Using the unnamed code with PBE+D3(BJ), I looked for the pressure at which the density of SnSe (GeS type) came to 7.7 g/cm³, allowing a deviation of 0.1 g/cm³. Runs were possible at -1, 0, 1.8, 4.2, 9, 18, 30, 45 and 60 GPa and at no other settings.

I started at 0 GPa, which gave 6.2 g/cm³. The result so far was too low, and pressure raises the density. That pointed to 9 GPa as the next setting, which gave 7.3 g/cm³.

The step was in the right direction but too small. Going further to 18 GPa gave 8.0 g/cm³. The search ended without a match. 7.7 g/cm³ lay between the results for the neighbouring settings 9 GPa and 18 GPa, yet both missed it by more than the tolerance. I reported 18 GPa, which gave 8.0 g/cm³, as the closest. Linear interpolation between the two put the target at roughly 14.1 GPa.